# The formation energy of crystals of space group Pmm2 and the choice of a suitable crystal

Using PBEsol in GPAW 26.7.0, the formation energy is calculated for one candidate after another, in order to find which of 10 crystals of space group Pmm2 reaches -0.5298 eV/atom within 0.0300 eV/atom.

The mean atomic mass is known for every candidate and is given in the following table.

| candidate | mean atomic mass (u) |
|---|---|
| Nb2S5 | 49.44 |
| AlGa5Sb5As | 88.28 |
| Zn4Te3S | 84.55 |
| ZnPdPb2 | 146.55 |
| Mg8Te7Se | 72.91 |
| In2Ni3Pd3Sb2 | 96.85 |
| SrTiSeO2 | 49.29 |
| GaInAsP | 72.61 |
| NiPdSi2 | 55.32 |
| GaIn7As8 | 92.05 |

Among crystals of space group Pmm2, a higher mean atomic mass has in earlier results mostly gone with a higher formation energy, and the search is guided accordingly.

The first candidate is GaInAsP, whose formation energy comes out as -0.2569 eV/atom.

The result lies above the target. The next choice is therefore NiPdSi2, whose mean atomic mass of 55.32 u is lower. Its result is -0.5252 eV/atom.

The result matches the target of -0.5298 eV/atom within the tolerance, so this crystal is the one looked for, found after two runs.